# Screening crystals that contain iron for a target net spin moment per atom

The search covers 10 crystals that contain iron for a net spin moment per atom of 0.21 μB ± 0.05 μB. Each candidate is calculated separately with PBE in GPAW.

For each candidate, the mean nearest-neighbour distance is available from earlier calculations. The values are as follows.

| candidate | structure | mean nearest-neighbour distance (Å) |
|---|---|---|
| FeCoNi2 | Pmm2 | 2.491 |
| FeCo2Ni | P4mm | 2.482 |
| Fe2NiPt | Pmmm | 2.530 |
| Fe5CuSe6 | R-3 | 2.469 |
| CrFeAs2 | P-3m1 | 2.448 |
| Ta2FeO6 | P4_2/mnm | 2.009 |
| FeHSe2 | Pnnm | 1.889 |
| AlFe3 | Cu3Au type | 2.588 |
| Fe2Co | Cmme | 2.453 |
| FePd | R-3m | 2.684 |

The choice is guided by earlier results for crystals that contain iron: where the mean nearest-neighbour distance is larger, the net spin moment per atom is mostly larger as well. First run: Fe2Co, giving 2.22 μB. The value is too high. FeHSe2, whose mean nearest-neighbour distance is smaller at 1.889 Å, gives 0.23 μB. With this result inside the tolerance, this crystal is the answer. The search ends.